# Finding a crystal with a chosen formation energy among crystals of space group I4/mmm

The task is to find, among 12 crystals of space group I4/mmm, one whose formation energy is -0.99 eV/atom to within 0.10 eV/atom. Each candidate is calculated in turn with revPBE in SIESTA. Before starting, it helps to look at what is already known. The volume per atom of each candidate has been calculated before and is given below.

\begin{tabular}{lr}
\hline
candidate & volume per atom (Å³) \\
\hline
BaRu2P2 & 20.5 \\
Ti2W3 & 16.7 \\
W3Mo2 & 16.2 \\
Sr3Mo2O7 & 14.0 \\
Sr3Hf2O7 & 15.3 \\
Nb4SiCN2 & 12.7 \\
HfAu2 & 19.0 \\
Al2Mo & 15.6 \\
ZrCo2Si2 & 13.8 \\
InSn3 & 29.2 \\
Nb2W3 & 17.1 \\
In3Sn & 29.1 \\
\hline
\end{tabular}

Among crystals of space group I4/mmm, a larger volume per atom has mostly gone with a higher formation energy in earlier results. This tells us where to look first. The first candidate is Sr3Mo2O7, and its formation energy comes out as -2.44 eV/atom. To bring the result up, we pick a crystal with a larger volume per atom, namely BaRu2P2 at 20.5 Å³. The calculation gives -0.96 eV/atom. This crystal is the one we were looking for, since its result lies within the tolerance of the target.